The strain along [001] under uniaxial stress at which the volume per atom of ZrHf3O8 (Pmm2) equals 10.52 Å³ within 0.01 Å³ is sought. Calculations are carried out with LDA in VASP. No setting other than -1, -0.5, 0, +0.5 and +1 % can be used in a run.

The first run is made at -0.5 % and gives 10.56 Å³.

The next setting is -1 %, since the value so far is too high and stretching a crystal usually gives it more volume. The run with -1 % returns 10.52 Å³. This is within the tolerance around the target of 10.52 Å³, and the search is ended after two runs.